A series of PBE calculations with the unnamed code was used to identify the biaxial strain in the (0001) plane at which the mean nearest-neighbour distance of Sb (R-3m) comes to 2.9496 Å, within 0.0020 Å. Calculations are available only at the following settings: -2, -1, 0, +1 and +2 %.

The first setting, +1 %, gives a value of 2.9623 Å.
It is known that stretching a crystal usually moves its atoms apart. As the value so far was too high, the search moved to −1 %, where the result was 2.9375 Å.
Drawing a straight line through the two most recent runs gives an estimate of about 0.0 %. The nearest setting available is 0 %, which yields 2.9495 Å.
The tolerance is thus satisfied, and the search terminates after three runs.

All of the calculations discussed in this section are listed below in the order of execution.

| strain (%) | mean nearest-neighbour distance (Å) |
|---|---|
| 1 | 2.9623 |
| −1 | 2.9375 |
| 0 | 2.9495 |